Exercise: find the biaxial strain in the (100) plane for which the minimum direct gap of YScIn2N4 (Cm) equals 1.33 eV to within 0.02 eV. We use revTPSS, as implemented in VASP. The geometries used here come from an earlier relaxation with r2SCAN. Runs are possible only at the settings -2, -1, 0, +1 and +2 %.

Start with a run at +2 %. This gives 1.02 eV. A first result below the target at the outermost setting leaves only one direction open. The search therefore turns to 0 % and finds 1.22 eV. We draw a straight line through the last two results. It meets the target near -1.1 %. We run at -1 %, the closest setting, and get 1.29 eV. From the last two points, a straight line predicts the target at roughly -1.6 %. We choose -2 %, which is closest. The result is 1.34 eV. The tolerance is met. The search took four runs.